Among 15 crystals that contain magnesium, we search for an effective electron mass of 1.790 mₑ, with a tolerance of 0.070 mₑ. The effective electron mass is calculated for one candidate after another, with PBEsol in VASP 6.6.1. Below is the minimum direct gap of each candidate. These numbers are from earlier calculations.

| candidate | structure | minimum direct gap (eV) |
|---|---|---|
| MgZn4O5 | R3m | 0.896 |
| Mg2ZrTiO6 | I4mm | 3.011 |
| MgZn2TeS2 | P3m1 | 0.457 |
| Mg3HgTe3S | Pmm2 | 1.071 |
| MgCdMo2O8 | P2 | 2.409 |
| Mg4Te2SeS | R3m | 1.486 |
| Mg2GeS2O2 | Cm | 1.041 |
| Mg5Cd3Se8 | P222 | 1.660 |
| MgSn4O5 | P6_3mc | 0.786 |
| Mg2VBO6 | R3 | 3.030 |
| Mg5HgTeSe5 | P3m1 | 0.543 |
| MgCdHgS3 | P3m1 | 0.694 |
| LuYMgO4 | I4mm | 3.300 |
| Mg3ZnSi2Sn2O12 | P1 | 2.422 |
| Mg5Zn2S7 | Immm | 1.240 |

For crystals that contain magnesium, earlier results show that the minimum direct gap and the effective electron mass mostly rise together. So a larger minimum direct gap points to a larger effective electron mass. I chose candidates with this in mind.

First we calculate MgSn4O5. It gives 0.621 mₑ. The value is too low, so the next crystal needs a larger minimum direct gap. We try MgCdMo2O8 (2.409 eV) and get 1.767 mₑ. The target is met by MgCdMo2O8, at 1.767 mₑ. In total we made two runs.